For Hg3Te2Se (I-4m2), the pressure is sought at which the density equals 7.81 g/cm³ within a tolerance of 0.05 g/cm³. The calculations use PET-OMat-S in UPET. At settings other than 0, 2, 4 and 6 GPa, no runs could be done.

The search begins at 0 GPa, where the result is 7.44 g/cm³.

It is known that pressure raises the density. With the current value too low, the search therefore moves to 2 GPa, where the result is 7.81 g/cm³.

At 2 GPa the value is 7.81 g/cm³, which satisfies the target. In all, two runs were required.